Biaxial strain in the (0001) plane needed for a chosen effective electron mass in Hf4SeS7 (P3m1)

I look for the biaxial strain in the (0001) plane that gives Hf4SeS7 (P3m1) an effective electron mass of 0.44 mₑ, within 0.01 mₑ. Method: PBE+D3(BJ), run in the unnamed plane-wave code. I have no settings other than -2.25, -1.5, -0.75 and 0 % to work with.

The first run, at -0.75 %, gives 0.48 mₑ.

Above the target. To find the direction, I add a run at -1.5 %. It gives 0.44 mₑ. This is close enough to 0.44 mₑ. The search ends after two runs.